For IrSn2 (fluorite), the pressure was sought at which the Fermi velocity equals 7.85 ×10⁵ m/s, within 0.01 ×10⁵ m/s. The answer was obtained from PBE calculations in FLEUR MaX-R8.1. Structural relaxation had been carried out beforehand with PBEsol. Only 0, 1, 2 and 4 GPa are available as settings for these runs.

At 0 GPa, the first run gave 7.69 ×10⁵ m/s. Since the first run already used an extreme setting and its value came out too low, the search could only continue in one direction. The next run was made at 2 GPa, which gave 7.85 ×10⁵ m/s. This lies within the tolerance, and the search was stopped after two runs.